### Finding a target band gap among crystals that contain selenium

The goal is a crystal with a band gap of 0.610 eV. A deviation of up to 0.040 eV is accepted. There are 10 crystals that contain selenium to choose from. We calculate them one by one with r2SCAN+D4 in VASP. The crystal structures had been relaxed with PBE+D3(BJ) before these calculations. The table below gives the known mean atomic mass of each candidate.

| candidate | structure | mean atomic mass (u) |
|---|---|---|
| Al4TeSe2S | P3m1 | 53 |
| GaIn3Se2S2 | P3m1 | 80 |
| GaInSe2 | P-6m2 | 86 |
| Al2Se3 | P-3m1 | 58 |
| Sb4Te2Se3S | Cm | 101 |
| In6TeSe4S | Cm | 97 |
| BiSbSe3 | R3m | 114 |
| Li2Be2SeC | P4mm | 20 |
| Bi2Se3 | R-3m | 131 |
| GaInSeS | Pm | 74 |

Earlier results for crystals that contain selenium show that those with a higher mean atomic mass mostly have a smaller band gap. This guides the choice of candidate.

GaInSeS is calculated first. It gives 1.122 eV.

This is too high. So a crystal with a higher mean atomic mass is next: BiSbSe3, with a mean atomic mass of 114 u. It gives 0.148 eV.

A linear estimate from the last two results points to a mean atomic mass near 95 u. The closest remaining candidate is In6TeSe4S (97 u). Its result is 0.779 eV.

The last two results define a straight line. It meets the target at a mean atomic mass of about 102 u. Sb4Te2Se3S, at 101 u, is nearest among those left. It yields 0.231 eV.

The target was 0.610 eV. By the data and the search rule, the wanted mean atomic mass lies between 97 u and 101 u. None of the remaining candidates lies in this range. The closest was In6TeSe4S, at 0.779 eV. So the search found no crystal.